## Selecting from crystals of space group P3m1 that contain nitrogen by target elastic constant C13

One candidate at a time, the elastic constant C13 of 9 crystals of space group P3m1 that contain nitrogen is calculated with PBEsol in the unnamed plane-wave code until one comes to 162 GPa within 3 GPa.

Below is the formation energy of each candidate, taken from earlier calculations.

```
candidate	formation energy (eV/atom)
Ti3AlN4	-1.3989
ZrMoN	-0.8604
Hf2NbCN2	-1.4450
MgGeBiN	-0.0525
Ga3InN4	-0.3822
AlGa2In3N6	-0.3423
Al4GaB7N12	-0.9631
Ta3VCN3	-1.0507
GaInN2	-0.2168
```

In crystals of space group P3m1 that contain nitrogen, as earlier results show, a lower elastic constant C13 mostly accompanies a higher formation energy. The search uses this as a guide.

First comes Al4GaB7N12. Its elastic constant C13 is 100 GPa.

The last result is too low, so a crystal with a lower formation energy comes next: Hf2NbCN2, at -1.4450 eV/atom. It gives 187 GPa.

By a linear estimate, the target corresponds to a formation energy of about -1.3065 eV/atom. Of the remaining candidates, Ti3AlN4 is closest at -1.3989 eV/atom. Its result is 170 GPa.

The last result is too high, so a crystal with a higher formation energy comes next: Ta3VCN3, at -1.0507 eV/atom. It gives 144 GPa.

Search closed without a match. On the results so far and the rule guiding the search, the wanted crystal should have a formation energy between -1.3989 eV/atom and -1.0507 eV/atom, but none of the untried candidates falls within that range. The nearest result was that of Ti3AlN4, at 170 GPa.